The question in this part is which of 10 crystals of space group P4/mmm has a volume per atom of 16.4 Å³, within 0.2 Å³, where the volume per atom is calculated for one candidate at a time with r2SCAN in the unnamed plane-wave code.

Each candidate is listed below together with its mean atomic mass, which was known in advance.

| candidate | mean atomic mass (u) |
|---|---|
| MgHfAl2O6 | 35 |
| TiInN2 | 48 |
| HfNbPb2O6 | 78 |
| InCu2Ag | 87 |
| Sr2CaTi3O9 | 34 |
| HfTi2NbN4 | 53 |
| AuPt | 196 |
| ScPb2SbO6 | 68 |
| HfV3N4 | 48 |
| Ti2SiPbO6 | 43 |

Earlier results for crystals of space group P4/mmm show that those with a higher mean atomic mass mostly also have a larger volume per atom, and this trend was used to guide the choice of candidates.

The search begins with InCu2Ag, for which the calculation gives 15.3 Å³.

The result is too low, which points to a higher mean atomic mass. The next candidate is therefore AuPt, with a mean atomic mass of 196 u, and it gives 16.3 Å³.

This meets the target of 16.4 Å³ within the tolerance, so the search ends with this crystal after two runs.